Which of 11 films that contain mercury has an ionisation energy of 5.74 eV, within 0.03 eV? The ionisation energy is calculated for one candidate at a time, with PBE in VASP.

For each candidate, the band gap is already available from earlier calculations.

| candidate | crystal structure | film | band gap (eV) |
|---|---|---|---|
| Cd4HgS5(100) | I-4m2 | 6.3 Å | 1.444 |
| Zn2Cd2HgS5(11-20) | R3m | 6.1 Å | 1.637 |
| Cd2HgTe2Se(010) | Imm2 | 4.6 Å | 1.488 |
| ZnHgO2(11-20) | P3m1 | 5.1 Å | 1.442 |
| Hg3TeSe2(010) | Imm2 | 13.6 Å | 0.202 |
| ZnHgS2(11-20) | P3m1 | 8.0 Å | 1.500 |
| ZnHgSe2(10-10) | P6_3mc | 7.3 Å | 0.707 |
| HgSe(11-20) | wurtzite | 8.9 Å | 0.829 |
| Cd3HgSe2S2(010) | Cm | 6.5 Å | 1.561 |
| HgCdSe2(11-20) | P3m1 | 8.8 Å | 1.061 |
| TiHgN2(11-20) | P3m1 | 6.9 Å | 1.438 |

The choice here is guided by earlier results for films that contain mercury: a larger band gap mostly comes with a higher ionisation energy. We start with ZnHgS2(11-20), which gives 5.95 eV. This is too high, so a crystal with a smaller band gap is tried next: TiHgN2(11-20), whose band gap is 1.438 eV. It gives 4.56 eV. To bring the value up, the search moves to a larger band gap. With 1.488 eV, Cd2HgTe2Se(010) is chosen, and it gives 5.32 eV. No match was found. The expected band gap lies between 1.488 eV and 1.500 eV, based on the results collected and on the rule that steered the search. None of the candidates not yet tried falls inside this interval. The one that came closest was ZnHgS2(11-20), with 5.95 eV.